The question is this. Which of 10 films with (0001) faces has a surface energy of 2.1 J/m², within 0.1 J/m²? The surface energy is calculated for one candidate at a time, with MEAM in LAMMPS. The table below gives the mean nearest-neighbour distance of each candidate, taken from earlier calculations.

| candidate | crystal structure | film | mean nearest-neighbour distance (Å) |
|---|---|---|---|
| Ag(0001) | hcp | 7.2 Å | 2.8440 |
| Co(0001) | P6_3/mmc | 4.0 Å | 2.4097 |
| Ni(0001) | hcp | 4.1 Å | 2.4865 |
| Pb(0001) | hcp | 17.9 Å | 3.4434 |
| Pd(0001) | hcp | 6.8 Å | 2.7405 |
| CoNi3(0001) | P6_3/mmc | 4.0 Å | 2.4141 |
| Fe2Ni(0001) | CdI2 type | 12.1 Å | 2.4119 |
| LiMg2(0001) | P6_3/mmc | 22.7 Å | 3.0098 |
| TiNi3(0001) | P6_3/mmc | 18.5 Å | 2.5098 |
| Al3Ni2(0001) | P-3m1 | 4.9 Å | 2.4170 |

Earlier results suggest a rule that holds for films with (0001) faces. Where the mean nearest-neighbour distance is larger, the surface energy is mostly lower. We follow this rule in choosing candidates.

The starting candidate is Pd(0001). The value obtained is 1.4 J/m². This is too low. The next candidate should have a smaller mean nearest-neighbour distance. We take Co(0001), with a mean nearest-neighbour distance of 2.4097 Å. It gives 2.1 J/m². The result matches the target of 2.1 J/m². This crystal is the one sought.